The task is to find, among 12 crystals of two elements, a crystal whose minimum direct gap is 5.212 eV within 0.200 eV. The calculations use evGW0@r2SCAN in VASP. They are done one candidate at a time. Before these calculations, all structures had been relaxed with r2SCAN+D3(BJ). Each candidate's mean atomic mass is known in advance, as follows:

```
candidate       mean atomic mass (u)
GaSe (P6_3mc)                  74.35
SeO2 (Aea2)                    36.99
Te2C (rutile)                  89.07
Te2C (Pbcn)                    89.07
WS2 (R3m)                      82.65
SO2 (Aea2)                     21.35
RuO4 (C2/c)                    33.01
Se2C (rutile)                  56.65
MoF6 (Pnma)                    29.99
InSe (P6_3mc)                  96.90
CS2 (rutile)                   25.38
AuCl3 (P2_1/c)                 75.83
```

For crystals of two elements, mean atomic mass and minimum direct gap tend to move in opposite directions. A higher mean atomic mass mostly means a smaller minimum direct gap. This trend steers the search. We start with WS2. The result is 2.503 eV. We are below the target. We pick a crystal with a lower mean atomic mass. That is Se2C, with 56.65 u, and it gives 4.627 eV. The result is too low. SeO2 has a lower mean atomic mass, namely 36.99 u. It comes out at 4.324 eV. SeO2 did not behave as the rule of thumb predicts. Its result is further from the target. The mean atomic mass is only part of the picture. We are below the target. We pick a crystal with a lower mean atomic mass. That is CS2, with 25.38 u, and it gives 5.887 eV. The linear estimate from the last two results is a mean atomic mass of about 30.39 u. Among the remaining candidates, MoF6 is nearest, with 29.99 u. The result is 8.194 eV. The result for MoF6 moved away from the target, against the rule of thumb. So the mean atomic mass is not all that counts. The search continues. We are above the target. We pick a crystal with a higher mean atomic mass. That is RuO4, with 33.01 u, and it gives 5.274 eV. This crystal is the one sought. The search took six runs.